The question is which of 11 crystals of three elements has a product of resistivity and mean free path of 13.8 ×10⁻¹⁶ Ω m², to within 0.6 ×10⁻¹⁶ Ω m². The product of resistivity and mean free path is calculated for one candidate at a time with VASP 6.6.1 at the PBEsol level. From earlier work, the volume per atom is available for each of the candidates, and is collected in the following table.

| candidate | structure | volume per atom (Å³) |
|---|---|---|
| Ta2NbC3 | Immm | 11.0 |
| Fe2PdPt | I4/mmm | 13.3 |
| Al3NiRu2 | P4/mmm | 12.8 |
| NiRuGe2 | P4/mmm | 13.1 |
| CaGe2Sn2 | P-3m1 | 25.4 |
| Zr3CN | R3m | 14.7 |
| Hf2NbN3 | P-3m1 | 11.0 |
| Al2NiCu2 | R3m | 12.5 |
| LuAuGe | P6_3mc | 19.5 |
| TiTaIr2 | P4/mmm | 15.1 |
| Nb2CoSi2 | Immm | 13.9 |

Earlier results for crystals of three elements show that those with a larger volume per atom mostly have a larger product of resistivity and mean free path, and this guides the choice of candidate. For Al2NiCu2, the first crystal calculated, the product of resistivity and mean free path is 9.4 ×10⁻¹⁶ Ω m². The value lies below the target, and Fe2PdPt, whose volume per atom of 13.3 Å³ is larger, is tried next. The result is 8.2 ×10⁻¹⁶ Ω m². That Fe2PdPt moves the result away from the target indicates that the volume per atom is only a partial guide. The search is continued. As the result falls short of the target, the next candidate should have a larger volume per atom. Zr3CN, with 14.7 Å³, yields 15.4 ×10⁻¹⁶ Ω m². Of the candidates not yet calculated, Nb2CoSi2, with a volume per atom of 13.9 Å³, lies nearest to the linear estimate of 14.4 Å³. It gives 13.4 ×10⁻¹⁶ Ω m². As the value lies within the tolerance of the target, this crystal is the one sought, found after four runs.